The target is a volume per atom of 13.06 Å³ for ScAlInN3 (Cm), to within 0.02 Å³. The setting varied is biaxial strain in the (001) plane, and each run uses PBEsol in VASP 6.6.1. The data cover the settings -3.6, -2.4, -1.2 and 0 % and no others.

At −2.4 %, the starting point, the result is 12.90 Å³. Given that stretching a crystal usually gives it more volume, and that the present result is too low, the search continues with −1.2 %. The value there is 13.06 Å³. The search is complete after two runs, since the result lies within the tolerance.